This search uses LDA in ABINIT to calculate the band gap of 15 crystals that contain tin, one at a time, until one comes to 1.11 eV within 0.10 eV.

Here is the mean nearest-neighbour distance for each candidate, taken from earlier calculations.

| candidate | structure | mean nearest-neighbour distance (Å) |
|---|---|---|
| Si5Sn | P3m1 | 2.3659 |
| Nb3Sn | Pm-3n | 2.6890 |
| CsSn | Cmcm | 3.3323 |
| Li8SnO6 | P6_3cm | 1.9079 |
| MgSnAs2 | I-42d | 2.5886 |
| CaSnO3 | P4mm | 2.0756 |
| HfSi2SnO8 | Cmmm | 1.8224 |
| Si3SnO8 | R3m | 1.6171 |
| SnS2 | CdI2 type | 2.5610 |
| SnSeS | P3m1 | 2.6196 |
| Na2AuSn | F-43m | 2.9590 |
| CaSnO3 | Amm2 | 2.0513 |
| V3Sn | Pm-3n | 2.4988 |
| LiInSn | half-Heusler | 2.8557 |
| ZrNi2Sn | Heusler | 2.6724 |

Previous results for crystals that contain tin point to a simple pattern. Where the mean nearest-neighbour distance is larger, the band gap is mostly smaller, and the search follows that. We start with ZrNi2Sn. Its band gap comes out at 0.00 eV. That is too low, so a crystal with a smaller mean nearest-neighbour distance is next: CaSnO3 (P4mm), whose mean nearest-neighbour distance is 2.0756 Å. It gives 1.69 eV. Using a linear estimate, a mean nearest-neighbour distance of about 2.2804 Å should hit the target. The best match left is Si5Sn, with 2.3659 Å, and its result is 0.00 eV. The search ends without a match. Based on the results so far and the rule guiding the search, the wanted crystal should have a mean nearest-neighbour distance between 2.0756 Å and 2.3659 Å, but none of the untried candidates falls in that range. The closest result was CaSnO3 (P4mm)'s, at 1.69 eV. This took three runs in total.